The goal is a longitudinal speed of sound of 9.056 km/s, within 0.200 km/s, among 13 crystals that contain boron. We calculate candidates one by one with PET-OMat-S in UPET. We start from the mean atomic mass, already known for all candidates:

\begin{tabular}{lr}
\hline
candidate & mean atomic mass (u) \\
\hline
HfWB (P3m1) & 124 \\
CrCoB2 (Amm2) & 33 \\
CaB6 (Pm-3m) & 15 \\
B8BiSb3As4 (I-4m2) & 60 \\
Al3BAsP3 (Pmm2) & 32 \\
NiB (CsCl type) & 35 \\
GaBAsP (Pmm2) & 47 \\
Na3BSe2S (Cc) & 39 \\
Al2InB3Sb3As3 (Cm) & 66 \\
AlIn2B2Sb5 (C222\_1) & 89 \\
B6PN5 (R3) & 14 \\
Al2BAs2P (P3m1) & 41 \\
In3B2As5 (R3m) & 74 \\
\hline
\end{tabular}

For crystals that contain boron, earlier results link a higher mean atomic mass to a lower longitudinal speed of sound in most cases, and we pick candidates accordingly.

1. First comes B6PN5, with a result of 14.428 km/s.
2. We need a lower result, so we take Al2InB3Sb3As3, with a higher mean atomic mass of 66 u. The calculation gives 4.517 km/s.
3. Fitting a straight line to the last two results gives about 42 u for the mean atomic mass. The closest candidate left is Al2BAs2P (41 u), which yields 6.588 km/s.
4. The value falls short, and CaB6 (mean atomic mass 15 u, which is lower) comes next, giving 9.908 km/s.
5. From the last two points, a straight line gave about 22 u for the mean atomic mass at the target. Al3BAsP3, with 32 u, was nearest among those left and gave 7.450 km/s.

The search ends here without a match. The results so far and the search rule place the wanted crystal at a mean atomic mass between 15 u and 32 u, but none of the untried candidates falls in that range. The closest result is that of CaB6, at 9.908 km/s.